**Progress on matching a set mean nearest-neighbour distance among crystals that contain tantalum**

Which of 11 crystals that contain tantalum has a mean nearest-neighbour distance of 2.0449 Å, within 0.0200 Å? To answer this, we calculated the mean nearest-neighbour distance of the candidates one at a time, with PBEsol in VASP 6.6.1.

The table below gives the mean atomic mass of each candidate, which was known before the search began.

| candidate | structure | mean atomic mass (u) |
|---|---|---|
| Ta2NbMoC2 | P3m1 | 95.8 |
| TaV5N6 | P-62m | 43.3 |
| TaGaO4 | P2/c | 52.4 |
| Ta3VS10 | Amm2 | 65.3 |
| TaNbCo6 | P4/mmm | 78.4 |
| Hf2TaVSi4 | Pmmm | 87.7 |
| Ti2TaNbO8 | C222 | 41.5 |
| Ti2Ta2Si3Ge | Pm | 76.8 |
| TaVS5 | Pm | 56.0 |
| TiTa3Co8 | P3m1 | 88.5 |
| KNaTa2S6 | P4/mmm | 61.6 |

The selection was guided by the trend seen earlier for crystals that contain tantalum, in which a higher mean atomic mass mostly comes with a larger mean nearest-neighbour distance. The search opened with KNaTa2S6, which gave 2.5931 Å. With the value above the target, we moved to Ti2TaNbO8, whose mean atomic mass of 41.5 u is lower, and found 1.9832 Å. From a linear estimate based on the last two results we expected the target near a mean atomic mass of 43.5 u, so we took TaV5N6, the closest remaining candidate at 43.3 u, and obtained 2.0379 Å. This is the crystal that was sought, so the search ended here after three runs.